Among 13 crystals of space group Imm2, we seek one whose band gap is 0.537 eV, within 0.050 eV. Calculations with PBE+D3 in CP2K check the candidates one at a time. Past calculations have worked out the formation energy for each of these crystals. The table below collects them.

| candidate | formation energy (eV/atom) |
|---|---|
| Al2Ga3Sb3As2 | -0.245 |
| In2B3As5 | 0.143 |
| In2B3N5 | -0.240 |
| MgZn2Te3 | -0.551 |
| In2BSb3 | 0.185 |
| Al2Ga3Sb3P2 | -0.274 |
| ZnCd4Se5 | -0.656 |
| Al3B2Sb4As | 0.184 |
| In3As2P | -0.252 |
| In2B3P5 | -0.088 |
| In3Sb2As | -0.161 |
| Ag2IBr | -0.450 |
| CsRbIn2BrCl5 | -1.661 |

Among crystals of space group Imm2, a higher formation energy mostly goes with a smaller band gap, according to earlier results. The search uses this to pick the next candidate.

For In2B3P5, the first candidate, the band gap is 0.000 eV. That is too low. So the next crystal should have a lower formation energy. We pick ZnCd4Se5, with -0.656 eV/atom. It gives 0.608 eV. A linear estimate points to a formation energy near -0.590 eV/atom. The nearest remaining candidate is MgZn2Te3, with -0.551 eV/atom. Its result is 1.533 eV. The rule of thumb fails for MgZn2Te3. Its result lies further off. Clearly the formation energy is not the only factor, so the search goes on. To bring the value down, we need a higher formation energy. In3Sb2As has -0.161 eV/atom and gives 0.000 eV. Fitting a straight line to the last two results gives a formation energy of about -0.298 eV/atom. So Al2Ga3Sb3P2 is next, at -0.274 eV/atom. Its result is 0.318 eV. Draw a straight line through the last two points. It reaches the target at a formation energy of roughly -0.352 eV/atom. Ag2IBr, at -0.450 eV/atom, is the closest match left. It gives 0.563 eV. That is close enough to 0.537 eV. The search among the crystals ends here.